The search described here concerns the pressure at which the mean nearest-neighbour distance of Si (I-43m) attains 2.341 Å, allowing a deviation of 0.001 Å. It relies on calculations with PBE, run in GPAW. Only the settings 0, 0.5, 1, 1.5 and 2 GPa are accessible to calculation.

The first run, at 1.5 GPa, gives 2.345 Å. It is known that pressure usually brings the atoms closer together. As the value at this stage is too high, the search proceeds to 2 GPa, which gives 2.340 Å. The result is therefore close enough to the target of 2.341 Å, and the search ends after two runs. Interpolation between the runs places the exact value of 2.341 Å at about 1.900 GPa.